Calculations with MACE-MPA-0+D3(BJ) in MACE were used to find the biaxial strain in the (10-10) plane at which the strain normal to the plane of Ga2InCuO4 (P-6m2) came to 1.217 %, to within 0.100 %. Runs were available for -1.6, -0.8, +0.8 and +1.6 %, and only for these.

A first run was made at +0.8 %. It gave -0.519 %. -0.8 % was run next and gave 0.562 %. It lay on the side indicated by physics, since a crystal that is stretched in a plane usually gets thinner across it and the value so far had been too low. A linear estimate from the last two runs put the target at about -1.77 %. The run was made at -1.6 %, the closest setting available, and gave 1.167 %. The result lay within the tolerance of the target, so no further runs were made.